This search covers 12 crystals that contain scandium, and the aim is a band gap of 4.58 eV within 0.10 eV. Candidates are calculated one by one with PBEsol in FLEUR. Known in advance, the mean atomic mass of the candidates is shown below.

```json
[
  {"candidate": "ScAlO3", "structure": "Pnma", "mean atomic mass (u)": 24},
  {"candidate": "ScAl2BiO6", "structure": "R3", "mean atomic mass (u)": 40},
  {"candidate": "Sc3InN4", "structure": "C2/m", "mean atomic mass (u)": 38},
  {"candidate": "ScNiSb", "structure": "half-Heusler", "mean atomic mass (u)": 75},
  {"candidate": "ScAl2GaO6", "structure": "P-3m1", "mean atomic mass (u)": 26},
  {"candidate": "ScNbAl2Sb2", "structure": "Amm2", "mean atomic mass (u)": 73},
  {"candidate": "MgSc2S4", "structure": "spinel", "mean atomic mass (u)": 35},
  {"candidate": "RbScO2", "structure": "R-3m", "mean atomic mass (u)": 41},
  {"candidate": "ScIn3O6", "structure": "R3", "mean atomic mass (u)": 49},
  {"candidate": "ScIrSi3", "structure": "I4mm", "mean atomic mass (u)": 64},
  {"candidate": "YSc2InN4", "structure": "P2/m", "mean atomic mass (u)": 44},
  {"candidate": "Sc2AlGa3N6", "structure": "P3m1", "mean atomic mass (u)": 34}
]
```

Among crystals that contain scandium, a higher mean atomic mass has mostly gone with a smaller band gap in earlier results. The choice of candidates follows this trend. Starting with ScIrSi3, the calculation gives 0.00 eV. With the result too low, ScAlO3 is chosen for its lower mean atomic mass of 24 u. It yields 4.64 eV. With 4.64 eV, ScAlO3 meets the target of 4.58 eV, after two runs.